## Choosing the strain along [001] under uniaxial stress that gives ZnCd3S4 (Cm) its target band gap

Find the strain along [001] under uniaxial stress that brings the band gap of ZnCd3S4 (Cm) to 1.177 eV within 0.005 eV. Calculations use PBEsol in VASP. Calculations can only be run at the following settings: 0, +1, +2 and +3 %.

Starting at 0 %, the calculation gives 1.214 eV. The first run, at the outermost setting, gave a value that is too high. With that, the search can only move in one direction. Next comes +2 %, with a result of 1.162 eV.

Linearly, the target would lie at about +1.4 %. The closest setting available is +1 %. It gives 1.189 eV. Between the neighbouring settings +1 % and +2 % the result passes 1.177 eV, but neither comes within the tolerance. The best available is +1 %, giving 1.189 eV. Drawing a straight line between the two results, the target would be reached at about +1.4 %.